### The biaxial strain in the (0001) plane at which Si3Ge5 (R3m) reaches a given density

Using PET-OMat-S in UPET 0.3.1, we look for the biaxial strain in the (0001) plane that gives Si3Ge5 (R3m) a density of 4.150 g/cm³, within 0.020 g/cm³. For this question the available settings are -1.5, 0, +1.5 and +3 %, and the answer must be drawn from among them.

A first calculation at +1.5 % yields 4.039 g/cm³. It helps here to recall that stretching a crystal usually lowers its density. The value obtained so far is too low, so the next run uses 0 %, on the side this indicates, and yields 4.139 g/cm³. The result meets the target of 4.150 g/cm³ within the tolerance, which ends the search after two runs.